The target is a work function of 3.1 eV, within 0.1 eV, among 11 films that contain germanium. We evaluate the candidates singly with PBE in GPAW.

The following table collects the mean nearest-neighbour distance of the candidates, taken from earlier calculations.

| candidate | crystal structure | film | mean nearest-neighbour distance (Å) |
|---|---|---|---|
| Fe2SiGe(001) | P2_1 | 9.2 Å | 2.332 |
| NiPtGe2(100) | Pmn2_1 | 7.3 Å | 2.411 |
| BaScSiGe(010) | Amm2 | 4.3 Å | 2.752 |
| SrGe2(11-20) | CdI2 type | 12.5 Å | 2.786 |
| W2MoSi3Ge3(010) | Cm | 7.0 Å | 2.563 |
| Rh2SiGe(100) | Pmn2_1 | 8.0 Å | 2.403 |
| Ba2Sc2Si2GePb(010) | – | 8 Å, Pb at the surface | 2.791 |
| W2Si3Ge(010) | Amm2 | 9.2 Å | 2.544 |
| WSiGe(001) | C2/m | 18.3 Å | 2.619 |
| TiTaGe2(010) | Amm2 | 4.5 Å | 2.616 |
| Ni2SiGe(010) | P2_1/m | 3.4 Å | 2.260 |

Earlier results for films that contain germanium show that those with a larger mean nearest-neighbour distance mostly have a smaller work function. This guides the choice of candidates.

1. The search starts with SrGe2(11-20) and yields 3.5 eV.
2. Too high. The next candidate, Ba2Sc2Si2GePb(010), has a larger mean nearest-neighbour distance (2.791 Å) and yields 3.1 eV.

The search therefore ends with this crystal after two runs.